### Finding the strain along [111] under uniaxial stress that gives CdTe (zinc blende) the right uniaxial stress

The aim here is to find the strain along [111] under uniaxial stress at which the uniaxial stress of CdTe (zinc blende) reaches 0.530 GPa, within 0.050 GPa. Calculations with PBEsol in Quantum ESPRESSO 7.5 provide the answer. Runs are available at -1, -0.5, +0.5 and +1 % and at no other settings.

Starting at -0.5 %, the calculation returns -0.244 GPa. So far the result is too low. Physics offers a guide here: more stretching needs more tensile stress. Following that hint, the next run uses +1 % and yields 0.523 GPa. With that, the target of 0.530 GPa is met within the tolerance, and two runs turned out to be enough.